For AlGa3SbP3 (Pmm2), the share of Ga replaced by In is varied until the density comes to 4.56 g/cm³ within 0.02 g/cm³. Runs use VASP with PBEsol. Only the settings 0, 16.7, 66.7, 83.3 and 100 % are available for runs.

At 0 %, the first calculation gives 4.24 g/cm³. The value from the first run, made at an end of the range, is too low. The settings left all lie on one side. The next run uses 16.7 % and yields 4.33 g/cm³.

A straight line through the last two runs reaches the target at about 59 %. The nearest available setting, 66.7 %, gives 4.55 g/cm³. With this result inside the tolerance, the search for 4.56 g/cm³ is complete.